Among 12 films that contain gallium, we looked for one with an ionisation energy of 5.549 eV, within 0.050 eV. The ionisation energy was calculated with PBE+D3 in VASP, candidate by candidate. We did not relax the structures here. That had been done earlier with PBEsol.

We started from earlier results. The table gives the band gap for each candidate.

| candidate | crystal structure | film | band gap (eV) |
|---|---|---|---|
| GaP(110) | zinc blende | 3.8 Å | 1.82 |
| AlGaInN3(100) | P2_1 | 14.7 Å | 1.47 |
| GaAlN2(11-20) | P3m1 | 4.7 Å | 1.61 |
| Ga2AsN(11-20) | R3m | 7.1 Å | 0.53 |
| Ga5SbAs4(100) | Imm2 | 8.2 Å | 0.92 |
| GaInSbAs(11-20) | P3m1 | 8.6 Å | 1.00 |
| AlGa2Sb3(010) | Imm2 | 19.5 Å | 0.51 |
| Al4GaAs5(100) | I-4 | 13.5 Å | 0.58 |
| AlGaBP3(010) | Imm2 | 7.2 Å | 0.19 |
| AlGaPN(11-20) | P3m1 | 8.7 Å | 0.84 |
| GaInO3(0001) | R-3 | 18.8 Å | 1.75 |
| Ga2O3(100) | C2/m | 11.9 Å | 2.24 |

We relied on a trend seen in films that contain gallium. Where the band gap was larger, the ionisation energy was mostly higher too. The next candidate was picked on that basis. AlGaBP3(010) was calculated first. The ionisation energy was 4.995 eV. Below the target. A crystal with a larger band gap was needed. We took Al4GaAs5(100) (0.58 eV), which gave 4.916 eV. Al4GaAs5(100) moved the result away from the target, contrary to the rule. Other things besides band gap mattered. The search went on. Since the result is too low, a candidate with a larger band gap is chosen. GaInSbAs(11-20) has a band gap of 1.00 eV and gives 4.837 eV. Against the rule of thumb, GaInSbAs(11-20) took us further from the target. Clearly band gap was not the only factor. The search continued. Since the result falls short of the target, GaInO3(0001) follows, with a larger band gap of 1.75 eV, and yields 6.163 eV. A linear estimate placed the target at a band gap of about 1.40 eV. Among the remaining crystals, AlGaInN3(100) was closest at 1.47 eV. It came out at 5.505 eV. This crystal met the target of 5.549 eV. The search ended.